**Matching a desired volume per atom within a set of crystals of four elements**

Which of 10 crystals of four elements reaches a volume per atom of 23.9 Å³, within 0.7 Å³? To answer this, I computed the volume per atom of one candidate at a time with optPBE-vdW in VASP 6.6.1. The candidates and their known mean atomic masses are shown in the table below.

```
candidate   structure  mean atomic mass (u)
B3SbAsP            Cm                  43.3
ZnAlSbSe          R3m                  73.3
Mg4BeCdTe6         Cm                  82.0
TiCoSiGe       Pmn2_1                  51.9
CaCoNiGe2       I-4m2                  60.6
Zn2AlAuTe4      I-42m                 108.1
TiAlMo2C2    P6_3/mmc                  48.5
Al3CoNiRu        P3m1                  49.9
TiNiSiGe       Pmn2_1                  51.8
In2Cu2TeS3         C2                  72.6
```

For crystals of four elements, previous results indicate that the volume per atom is mostly larger when the mean atomic mass is higher. This guided my selection.

1. The first candidate was TiCoSiGe, for which I obtained a volume per atom of 13.9 Å³.
2. With the result too low, I selected ZnAlSbSe, which has a higher mean atomic mass of 73.3 u. It yielded 27.4 Å³.
3. A straight line through the last two results puts the target at a mean atomic mass of about 67.8 u. Of the remaining candidates, In2Cu2TeS3 comes closest, at 72.6 u, and it gave 24.3 Å³.

This crystal is therefore the one I was looking for.